Screening crystals of two elements by their Young's modulus

In this example we search among 13 crystals of two elements. The goal is a Young's modulus of 268.8 GPa, within 8.0 GPa. We run r2SCAN calculations in the unnamed plane-wave code, one candidate after another.

For each candidate, the mean nearest-neighbour distance has been calculated before. These values are collected below.

```
candidate,structure,mean nearest-neighbour distance (Å)
TaC,zinc blende,2.0838
BaS,rock salt,3.2125
CaAl2,cubic Laves,2.9855
LiPt5,P6/mmm,2.7096
YMg,CsCl type,3.3039
Ga2Au,antifluorite,2.6459
HgSe,zinc blende,2.6776
LaAl,CsCl type,3.3010
Si3Ge,P3m1,2.3706
VO2,rutile,1.9096
AuPt,CsCl type,2.7732
ZnTe,P6_222,2.6911
SiGe3,P-4m2,2.4191
```

Earlier work on crystals of two elements gives us a hint. If the mean nearest-neighbour distance is larger, the Young's modulus is mostly lower. We follow this hint when choosing. The first candidate is LaAl. Its Young's modulus comes out as 79.0 GPa. The result is below what we want. We turn to Si3Ge, which has a smaller mean nearest-neighbour distance of 2.3706 Å. Its calculation gives 158.9 GPa. This result is too low. So we pick a crystal with a smaller mean nearest-neighbour distance. We choose VO2 (rutile), whose mean nearest-neighbour distance is 1.9096 Å. It gives 316.1 GPa. A straight line through the last two results puts the target at a mean nearest-neighbour distance of about 2.0483 Å. Of the remaining candidates, TaC comes nearest (2.0838 Å), and it gives 241.2 GPa. After four runs, the search has not found the crystal it was looking for. The search rule and the results so far both point to a mean nearest-neighbour distance between 1.9096 Å and 2.0838 Å. We checked the remaining candidates against this range. None of them falls inside it. For comparison, the closest result was 241.2 GPa, for TaC.